The question is at which share of B replaced by Al the lattice parameter a of BN (single layer) reaches 2.777 Å, within 0.030 Å. I answered it with revPBE calculations in SIESTA. The setup allows runs at 0, 25, 50 and 75 % and at no other settings.

Run one, at 75 %: 2.998 Å. With the first run at the limit of the range giving a value that was too high, every remaining setting lies on one side of it. Next in line was 50 %, which gave 2.834 Å. Right direction, too short a step. Going further, to 25 %, gives 2.697 Å. The search ends without a setting inside the tolerance. 25 % and 50 % are neighbours, and 2.777 Å falls between their results, yet both miss it. 50 % comes closest with 2.834 Å. Interpolating linearly between the two gives about 40 % for 2.777 Å.